### Matching a target maximum zone-centre phonon frequency without LO shift within a set of crystals that contain tin

Calculations with rev-vdW-DF2, performed in VASP for one candidate at a time, are used to find which of 11 crystals that contain tin has a maximum zone-centre phonon frequency without LO shift of 558.4 cm⁻¹ to within 10.0 cm⁻¹. Earlier calculations provide the volume per atom for every candidate, as given in the following table.

\begin{tabular}{lrr}
\hline
candidate & structure & volume per atom (Å³) \\
\hline
ZnSnO3 & R3m & 12.09 \\
GeSnS2 & Pmc2\_1 & 22.65 \\
MgSnS2 & P4mm & 24.41 \\
SnPbBr6 & P312 & 35.64 \\
MgSn3O4 & I4mm & 17.53 \\
ZrSnSe2S2 & Pm & 24.59 \\
CaSnO2 & P4mm & 17.52 \\
SrSnCO & P3m1 & 19.04 \\
GeSnO2 & P4mm & 16.01 \\
BaSnO2 & P4/nmm & 19.75 \\
Ge3SnTeSe3 & Pm & 25.66 \\
\hline
\end{tabular}

Since earlier results for crystals that contain tin show a lower maximum zone-centre phonon frequency without LO shift mostly where the volume per atom is larger, the candidates are chosen with this in view.

For ZrSnSe2S2, the first candidate, the maximum zone-centre phonon frequency without LO shift comes out as 315.1 cm⁻¹. Since the result is too low, the search moves to a smaller volume per atom. The candidate GeSnO2, whose volume per atom is 16.01 Å³, gives 462.1 cm⁻¹. The value is below the target. A smaller volume per atom is therefore sought, and ZnSnO3 (12.09 Å³) is calculated next, giving 559.3 cm⁻¹. It is thus the crystal that was sought, and the search ends here.